Calculations with PBE in VASP are made for one candidate at a time, to find which of 10 crystals that contain magnesium has a volume per atom of 14.75 Å³ within 0.80 Å³. Values of the mean atomic mass are known for all candidates and are summarised below.

```
candidate           mean atomic mass (u)
Mg4Cd (P1)                         41.93
YMgI2 (P4/mmm)                     91.75
Cs3Mg (Cu3Au type)                105.76
Mg2Ge2N (P4mm)                     41.58
MgCd2Se3 (P6_3mc)                  81.01
Mg2O (P4_2/mnm)                    21.54
Mg2OsS6 (P-62m)                    47.91
Mg2SnO3 (R-3m)                     35.89
Mg12H (P1)                         22.51
MgB2Te4 (Immm)                     79.47
```

Earlier results for crystals that contain magnesium show that a higher mean atomic mass mostly goes with a larger volume per atom. This is used to guide the choice.

1. For MgB2Te4, taken first, the volume per atom is found to be 34.12 Å³.
2. Since the target has been exceeded, Mg2OsS6 is chosen for its lower mean atomic mass of 47.91 u, and it gives 17.19 Å³.
3. From a linear estimate through the last two results, the target corresponds to a mean atomic mass of about 43.36 u. The closest remaining candidate is Mg4Cd, with 41.93 u, which yields 24.40 Å³.
4. Contrary to the rule of thumb, Mg4Cd gives a value further from the target, which shows that the mean atomic mass is not the only factor. The search goes on. As the value is too high, Mg12H is calculated next, its mean atomic mass being lower at 22.51 u. The result is 21.47 Å³.
5. Too high a value is obtained, so the search moves to a lower mean atomic mass. For Mg2O, with 21.54 u, the result is 14.21 Å³.

The target is met by this crystal, so no further candidates are examined.